This search asks which of 13 crystals that contain aluminium has a transverse speed of sound of 2.576 km/s to within 0.050 km/s. Candidates are calculated one by one with PBE, using VASP. The mean nearest-neighbour distance of each candidate is known from previous calculations and is given in the table.

| candidate | mean nearest-neighbour distance (Å) |
|---|---|
| ScAlIn2N4 (Cm) | 2.020 |
| Al3GaIn2P6 (P31m) | 2.408 |
| CsAlS2 (Fd-3m) | 2.715 |
| AlGaAsP (I2_12_12_1) | 2.417 |
| ScAlO3 (R3m) | 1.928 |
| AlInO3 (R32) | 1.991 |
| Al4RhRu3 (Im-3m) | 2.599 |
| Al2Ga2SbAs2P (P2) | 2.472 |
| Al2Ga2Sb3As (R3m) | 2.615 |
| Al2SbAs (Pmm2) | 2.549 |
| Al5GaAs3P3 (Pmm2) | 2.417 |
| Al3Rh2Ru (P-3m1) | 2.591 |
| Al4RhIr3 (Im-3m) | 2.609 |

In earlier results for crystals that contain aluminium, a larger mean nearest-neighbour distance usually came with a lower transverse speed of sound. The search makes use of this.

Our first choice is AlInO3, with a result of 3.823 km/s. Since the value is too high, we move to Al2Ga2SbAs2P, which has a larger mean nearest-neighbour distance (2.472 Å). The result is 3.009 km/s. We need a lower value, so we choose Al2Ga2Sb3As with its larger mean nearest-neighbour distance of 2.615 Å. It gives 2.575 km/s. This is the crystal we were after, which ends the search after three runs.